### BaLiAs (P-6m2): adjusting pressure to reach a set c-axis lattice thermal conductivity at 300 K

We looked for the pressure at which BaLiAs (P-6m2) has a c-axis lattice thermal conductivity at 300 K of 4.00 W/(m K), to within 0.07 W/(m K), using PBEsol in GPAW. Runs were only possible at 0, 0.5, 1 and 1.5 GPa.

At 1.5 GPa, the first calculation gave 4.52 W/(m K).

After the first run at the end of the range gave too high a value, the only settings left were on one side of it. We ran 0.5 GPa next. The result was 3.82 W/(m K).

Since the target fell between the values at 0.5 GPa and 1.5 GPa, we tried 1 GPa, which lies between them, and got 4.16 W/(m K).

Results for 0.5 GPa and 1 GPa, two neighbouring settings, enclosed the target of 4.00 W/(m K). Both lay outside the tolerance, so the search stopped without a match. Of the two, 1 GPa was closer with 4.16 W/(m K), and a linear estimate put the target at about 0.76 GPa.